I search for the share of Al replaced by Ga that gives Al3InO6 (R3) a density of 5.499 g/cm³ (tolerance 0.070 g/cm³), calculating with PBE in Quantum ESPRESSO 7.5. I can only run the calculations at 0, 33.3, 66.7 and 100 %.

The first setting I try is 0 %. Result: 4.974 g/cm³. With the first run at an end of the range and its value too low, only settings on one side remain. I tried 66.7 % and got 5.981 g/cm³. Drawing a straight line through the last two results, I expect the target near 35 %. I run the closest setting, 33.3 %, and get 5.492 g/cm³. That is inside the tolerance, and I need no further runs.